# Dependence of the volume per atom of AlInBiP (R3m) on the biaxial strain in the (0001) plane

Calculations with PBEsol, performed in GPAW 26.7.0, are used to find the biaxial strain in the (0001) plane at which AlInBiP (R3m) has a volume per atom of 28.079 Å³, allowing a deviation of 0.100 Å³. Calculations are available only at the settings -4.5, -3, -1.5 and 0 %.

A first calculation at 0 % gives a value of 28.340 Å³. The value so far is too high. Since stretching a crystal usually gives it more volume, the next run used -3 %, which gave 27.154 Å³. With the target between the values found at -3 % and 0 %, the next setting is -1.5 %, between these two. The result is 27.737 Å³. Between the neighbouring settings -1.5 % and 0 %, the result passes the target of 28.079 Å³, but neither setting gives a value within the tolerance. The closest result, 28.340 Å³, belongs to 0 %. A linear estimate between the two puts the target at about -0.6 %.